# Setting the transverse strain of CuO (P4_2/mmc) by strain along [100] under uniaxial stress

For CuO (P4_2/mmc), the strain along [100] under uniaxial stress is sought that brings the transverse strain to 0.5 %, within 0.1 %, using PBEsol calculations in SIESTA 5.4.2. No setting other than -2, -1, +1 and +2 % can be run.

The search starts at −1 %, which gives 0.2 %.

So far the result is too low. Because a crystal that is stretched in one direction usually shrinks across it, the search moves to −2 %. The result there is 0.5 %. The value falls within the tolerance, and no further runs are needed.